The task is to find, among 12 crystals that contain germanium, a crystal with a band gap of 2.97 eV, to within 0.20 eV. Each candidate is calculated separately with HSEsol in VASP 6.6.1. The crystal structures were relaxed beforehand with r2SCAN, a different method from the one used for these values. The table below gives the mean atomic mass of each candidate, which is known in advance.

| candidate | structure | mean atomic mass (u) |
|---|---|---|
| SiGe | P-3m1 | 50 |
| La2SiGeO7 | Cm | 45 |
| GeC | P6_3mc | 42 |
| SiGe2Sn | P-4m2 | 73 |
| Mn2Cu4SiGeS8 | Pm | 45 |
| Ga2GeS | I-42d | 61 |
| Ge4PbO9 | C2 | 46 |
| TiSi2GeO8 | P3m1 | 25 |
| AlGeP | P3m1 | 44 |
| Ge3C | P3m1 | 57 |
| Si4Ge5Sn | I-4 | 59 |
| Al2SiGeO7 | Cm | 24 |

In earlier results for crystals that contain germanium, crystals with a higher mean atomic mass mostly show a smaller band gap. The choice of candidate follows this trend.

1. The first candidate is Ge3C, which gives 0.00 eV.
2. The result falls short of the target. So we look for a lower mean atomic mass and take AlGeP, with 44 u. Its result is 1.23 eV.
3. Following the straight line through the last two results leads to a mean atomic mass near 26 u. The best match left is TiSi2GeO8, at 25 u. Its value is 6.14 eV.
4. The last two results define a straight line. It reaches the target at a mean atomic mass of roughly 37 u, so we take GeC, with 42 u. The result is 2.85 eV.

We are now within the tolerance, so this is the crystal the search was meant to find.